For AlCuAg (Imm2), the question was at which pressure its density would equal 8.077 g/cm³, to within 0.020 g/cm³. Runs with PBEsol in GPAW were made to answer it. Runs were possible at 0, 1.5, 3 and 6 GPa and at no intermediate or further settings.

The first value obtained, at 0 GPa, was 7.739 g/cm³. The result up to this point had been too low. As pressure raises the density, 3 GPa lay on the side that should correct this, and it gave 7.911 g/cm³. A straight line through the last two runs reached the target at about 5.9 GPa. The nearest available setting was 6 GPa, which gave 8.070 g/cm³. That value was close enough to 8.077 g/cm³, and no further runs were made. In total the search took three runs.